# The volume per atom of crystals that contain tin and the choice of a crystal

A volume per atom of 15.7 Å³, within 0.8 Å³, is sought among 16 crystals that contain tin, calculating the candidates one by one with PBEsol in VASP 6.6.1. The mean atomic mass of each candidate is already known and is listed below.

| candidate | structure | mean atomic mass (u) |
|---|---|---|
| SiSn | rock salt | 73.40 |
| CdSnAsN | R3m | 80.01 |
| Ni3Ag3Sn2 | Pmm2 | 92.14 |
| SrSnO3 | P3m1 | 50.87 |
| LaTiAlSnO6 | F-43m | 42.85 |
| LaSn4 | Cmcm | 122.75 |
| SrAlSn | P6_3/mmc | 77.77 |
| Si8SnC | R3m | 35.54 |
| SnTe2 | Fd-3m | 124.64 |
| Cu2ZnSnSe4 | I-42m | 78.38 |
| In3Ag3SnSb | Pmm2 | 113.57 |
| AlSnTe2 | P4/mmm | 100.22 |
| HgSn2Pb2Te5 | P4mm | 149.04 |
| GeSnC12 | R3m | 23.96 |
| Hg4SnTe4Se | R3m | 151.04 |
| ZnCuAgSnSe4 | I-4 | 83.92 |

Earlier results for crystals that contain tin show that those with a higher mean atomic mass mostly have a larger volume per atom. The choice of candidate follows this rule. The first candidate is Hg4SnTe4Se, with a volume per atom of 26.9 Å³. Since the result is too high, Ni3Ag3Sn2 is taken next, with its lower mean atomic mass of 92.14 u. It gives 15.2 Å³. This is the crystal in question, and no further candidates need be examined.